We looked for the pressure at which the minimum direct gap of RbCl (rock salt) comes to 4.86 eV, allowing a tolerance of 0.02 eV. Each run used PBE in CP2K. Calculations are available only at the following settings: 0, 0.5, 1 and 1.5 GPa.

At 0 GPa, the starting point, the result is 4.80 eV.
The first run sat at one end of the available settings and its value came out too low. That leaves only the settings on one side, so the next run uses 1 GPa, which gives 4.98 eV.
From the last two runs, a linear estimate places the target at about 0.33 GPa. At 0.5 GPa, the closest available setting, the result is 4.89 eV.
Here the available settings are simply too coarse. The target of 4.86 eV falls between neighbouring settings 0 GPa and 0.5 GPa, and neither result is within the tolerance. Interpolating in a straight line gives about 0.33 GPa. The closest actual result is 4.89 eV, for 0.5 GPa.